Among 10 point defects in crystals that contain nitrogen, the one with a defect formation energy of 3.8 eV, within 0.3 eV, is sought. Candidates are calculated one after another with MACE-MPA-0+D3(BJ), using MACE 0.3.16. For each candidate, the outward shift of the neighbours has been determined in earlier calculations:

| candidate | crystal structure | defect | mean outward shift of neighbours (Å) |
|---|---|---|---|
| InAlN2 | Pmc2_1 | Al vacancy, cell of 31 atoms | 0.250 |
| ZrNCl | R-3m | Cl vacancy, cell of 23 atoms | -0.006 |
| GaAlN2 | Pm | N vacancy (site 3 of 8), cell of 31 atoms | -0.116 |
| SiGe4SnN8 | R3m | Ge vacancy (4-fold site), cell of 27 atoms | 0.082 |
| Zr3Ge3N8 | R-3m | Zr vacancy (4-fold site), cell of 27 atoms | 0.033 |
| InN | wurtzite | N vacancy, cell of 35 atoms | -0.146 |
| Cu3N | ReO3 type | N vacancy, cell of 31 atoms | -0.119 |
| AlN | wurtzite | N vacancy, −0.5% biaxial strain in the (0001) plane, cell of 35 atoms | -0.083 |
| Al2Ga3InN6 | P3m1 | Ga vacancy (site 2 of 3), cell of 35 atoms | 0.271 |
| Al2GaN3 | Cm | Ga vacancy (site 1 of 2), cell of 35 atoms | 0.151 |

The choice was guided by a trend found in earlier results for point defects in crystals that contain nitrogen: where the outward shift of the neighbours is larger, the defect formation energy is mostly higher as well. The N vacancy in AlN is calculated first and gives 5.6 eV. To lower the result, a candidate with a smaller outward shift of the neighbours is selected: the N vacancy in InN (-0.146 Å), giving 1.3 eV. A linear estimate from the last two results places the target near an outward shift of the neighbours of -0.109 Å. The closest remaining candidate is the N vacancy in GaAlN2 (-0.116 Å), which gives 3.6 eV. As the result lies within the tolerance, the search ended with this crystal.